## Picking one of the crystals that contain oxygen by its refractive index

The task is to pick out, from 8 crystals that contain oxygen, a crystal whose refractive index is 2.673 within 0.030. Each candidate is calculated in turn with HLE16, using VASP. These values were computed on structures that had already been relaxed with HSE06.

The table below lists the band gap for each candidate, taken from earlier calculations.

| candidate | band gap (eV) |
|---|---|
| BaPb3O4 (I4mm) | 3.070 |
| Li6PIO5 (F-43m) | 6.664 |
| Zn2SiSnO6 (R3) | 3.576 |
| BaSr3Sb2O (I4mm) | 1.553 |
| Zn2GeSnO6 (R3) | 3.098 |
| Ca2ScTaO6 (Fm-3m) | 3.297 |
| BaCaScTaO6 (F-43m) | 3.244 |
| BaCa3Sb2O (I4mm) | 1.399 |

Earlier results for crystals that contain oxygen show that those with a larger band gap mostly have a lower refractive index, so I used that to guide the choice. Starting with Zn2SiSnO6, the result was 1.862. The value is too low, so the next choice was BaCa3Sb2O, whose band gap is smaller at 1.399 eV. It came out at 2.737. A linear estimate from the last two results points to a band gap of about 1.558 eV. I took BaSr3Sb2O, the nearest of those left with 1.553 eV, and got 2.631. The short version is that the search found nothing. Its guiding rule and the values we have so far point to a band gap between 1.399 eV and 1.553 eV for the crystal we are after. Among the candidates still untried, none has a value in that interval. Of everything we computed, BaSr3Sb2O was nearest, at 2.631.